Which of 13 crystals of four elements has a maximum zone-centre phonon frequency without LO shift of 127.48 cm⁻¹, to within 20.00 cm⁻¹? Calculations with MACE-MPA-0 in MACE 0.3.16, one candidate at a time, answer this. The table below lists the mean nearest-neighbour distance for each candidate, taken from earlier calculations.

```
candidate   structure  mean nearest-neighbour distance (Å)
MnFe2Co2Ni     P4/mmm                                 2.47
BaHfAl2O6       I-42m                                 2.04
Al3Ga2BN6        P3m1                                 1.83
FeCoNiPd         Pmmm                                 2.58
ZrNbSiN           R3m                                 2.35
MnFePd5Pt        Pmmm                                 2.75
ErCoAgB2        I-4m2                                 2.17
Sb4TeSeO4        C2/m                                 2.36
Ba8Sb2AsP        Amm2                                 3.42
LuNbPb2O6      P4/mmm                                 2.20
KHf2BiSe6      P4/mmm                                 2.79
LiAgIr2O6          R3                                 2.01
MgZn2CdSe4       P3m1                                 2.54
```

The choice is guided by earlier results for crystals of four elements, in which candidates with a larger mean nearest-neighbour distance mostly have a lower maximum zone-centre phonon frequency without LO shift. For LiAgIr2O6, the first candidate, the calculated maximum zone-centre phonon frequency without LO shift is 558.02 cm⁻¹. The result is too high. Choosing a larger mean nearest-neighbour distance, we take MnFePd5Pt, whose mean nearest-neighbour distance is 2.75 Å, and get 206.42 cm⁻¹. From a straight line through the last two results, the mean nearest-neighbour distance we want is about 2.92 Å. The nearest remaining candidate is KHf2BiSe6 (2.79 Å), giving 238.23 cm⁻¹. For KHf2BiSe6, the result moves away from the target, which the rule of thumb did not lead us to expect. Other factors besides the mean nearest-neighbour distance must play a part, so the search goes on. Since the value is too high, a crystal with a larger mean nearest-neighbour distance comes next. That is Ba8Sb2AsP, at 3.42 Å, and it yields 133.30 cm⁻¹. The result meets the target of 127.48 cm⁻¹, so this is the crystal we wanted.